## Li3Sb (I4/mmm): share of Sb replaced by As needed for a given mean nearest-neighbour distance

For Li3Sb (I4/mmm), the question is which share of Sb replaced by As gives a mean nearest-neighbour distance of 2.6780 Å within 0.0090 Å. Each run is a PBEsol calculation in VASP 6.6.1. The answer is limited to the computed settings, which are 0, 33.3, 66.7 and 100 %.

The search begins at 0 % with a result of 2.8102 Å. A value above the target at the end of the range leaves only one direction open. The run with 66.7 % comes next and gives 2.6559 Å. Runs at 0 % and 66.7 % bracket the target. A run at 33.3 % gives 2.6797 Å. The result lies within the tolerance, and the search stops here. The runs, interpolated, place exactly 2.6780 Å near 35.7 %.